This search looks for the strain along [010] under uniaxial stress that brings the mean nearest-neighbour distance of Fe2Co3Ni3 (Fmmm) to 2.5035 Å, within 0.0020 Å, using EAM in LAMMPS 22 Jul 2025. Possible settings: -4.5, -3, -1.5 and 0 % only.

A first calculation at 0 % yields 2.5077 Å.

Next run: -3 %, chosen because the value is too high and stretching a crystal usually moves its atoms apart. It gives 2.4884 Å.

The target lies between the results at -3 % and 0 %, so the next run is at -1.5 %, between them. It gives 2.4977 Å.

No setting meets the target of 2.5035 Å. The results of -1.5 % and 0 %, neighbouring settings, lie on either side of it, but neither is within the tolerance. Closest is 0 %, with 2.5077 Å. A straight line between the two results reaches 2.5035 Å at about -0.6 %.